Among 11 crystals that contain selenium, one with a longitudinal speed of sound of 3.83 km/s, within 0.08 km/s, was searched for by calculating candidates one by one with PBE in VASP 6.6.1. Values of the volume per atom from earlier calculations are available for all candidates and are collected in the table below.

```
candidate           volume per atom (Å³)
Zn6Se5S (Cm)                       23.01
Mg4ZnSe5 (C2/m)                    20.58
HgSe (zinc blende)                 30.81
K4SeS (P4/mmm)                     36.72
Mg2Cd2TeSe3 (Cm)                   29.94
Zn2TeSe (P3m1)                     26.56
Zn4TeSe2S (P3m1)                   24.17
ScInCdSe4 (P222)                   30.47
BaSeS (Cc)                         32.43
MgPbTeSe (R3m)                     28.16
Mg2SeS (P-4m2)                     24.90
```

Earlier results for crystals that contain selenium show that those with a larger volume per atom mostly have a lower longitudinal speed of sound, and this trend guided the choice of candidates.

Starting with Mg2Cd2TeSe3, we obtain a longitudinal speed of sound of 3.73 km/s. Being too low, the value calls for a smaller volume per atom. For MgPbTeSe, with 28.16 Å³, the result is 3.44 km/s. Moving away from the target, the result of MgPbTeSe shows that the volume per atom is not the only relevant factor. We continued with further candidates. Next, Zn2TeSe was chosen for its smaller volume per atom of 26.56 Å³, since the previous value was too low. It yields 3.87 km/s. Accordingly, this is the crystal being sought, found after three runs.